We look for a crystal among 12 crystals of space group Imm2 whose volume per atom is 11.89 Å³, to within 0.70 Å³. Each candidate is calculated in turn, using PBE in the unnamed plane-wave code.

For every candidate, the mean atomic mass is known in advance. It is listed below.

```
candidate,mean atomic mass (u)
ZnSn2N3,57
SiGe5,65
GeN,43
Ga3Bi2As,117
CdSe,96
RhN,58
GaF,44
AlIn2As3,80
Mg2GeN3,27
BeCd2S3,55
AgCl,72
GdO,87
```

Earlier results indicate a rule for crystals of space group Imm2. Those with a higher mean atomic mass mostly show a larger volume per atom. The search relies on this rule. The search begins with Ga3Bi2As, which gives a volume per atom of 29.98 Å³. This is too high. A crystal with a lower mean atomic mass is next: GaF, with 44 u. It gives 23.06 Å³. The target is lower than this result. A candidate with a lower mean atomic mass is therefore chosen. Mg2GeN3, at 27 u, gives 12.54 Å³. The tolerance is met by this crystal. The search took three runs in total.